I wanted to find the pressure at which the lattice parameter a of Sc2SeO2 (I4/mmm) reaches 3.490 Å, within 0.006 Å, using rev-vdW-DF2 calculations in VASP. I can only run calculations at the following settings: 0, 5, 10 and 15 GPa.

I began with a run at 0 GPa, which gave 3.610 Å. So far the result is too high. It is known that pressure usually shortens the lattice parameters. On that basis I continued with 5 GPa, which gave 3.565 Å. A straight line through the last two runs reaches the target at about 13.3 GPa. The nearest available setting is 15 GPa, which gave 3.493 Å. The result lies within the tolerance of the target, so no further runs are needed.